This search covers 12 crystals that contain oxygen. The target mean nearest-neighbour distance is 2.0305 Å, within 0.0200 Å. Candidates are calculated one after the other with PBEsol in Quantum ESPRESSO. For every candidate, the mean atomic mass is known in advance. It is listed below.

\begin{tabular}{lrr}
\hline
candidate & structure & mean atomic mass (u) \\
\hline
ScFeBiSbO6 & R3 & 52.8 \\
KCdGeO3F & P-6m2 & 41.6 \\
GeO2 & Fd-3m & 34.9 \\
TaSb3O8F4 & Fmmm & 46.9 \\
Li2NbSbO6 & Amm2 & 32.5 \\
Ca4SO3 & Pm-3m & 30.0 \\
ZrTi3O8 & P-42m & 30.2 \\
HfO2 & P4\_2/mnm & 70.2 \\
KHf2AlO6 & Amm2 & 51.9 \\
NaLiI2O6 & Pc & 38.0 \\
CaSn2PbO6 & P4/mmm & 58.1 \\
LiO & P-6m2 & 11.5 \\
\hline
\end{tabular}

For crystals that contain oxygen, earlier results link mean atomic mass and mean nearest-neighbour distance. A higher mean atomic mass mostly comes with a larger mean nearest-neighbour distance. The choice below follows this.

First candidate: CaSn2PbO6. Its mean nearest-neighbour distance comes out at 2.1826 Å. Above the target. Next candidate: TaSb3O8F4, with a lower mean atomic mass of 46.9 u. Result: 1.9355 Å. A straight line through the last two results puts the target at a mean atomic mass of about 51.2 u. Of the candidates left, KHf2AlO6 comes nearest with 51.9 u, and it gives 1.9580 Å. The last result is too low, so the search moves to a higher mean atomic mass. ScFeBiSbO6 (52.8 u) gives 2.0249 Å. This is the crystal we were looking for. No further candidate is needed.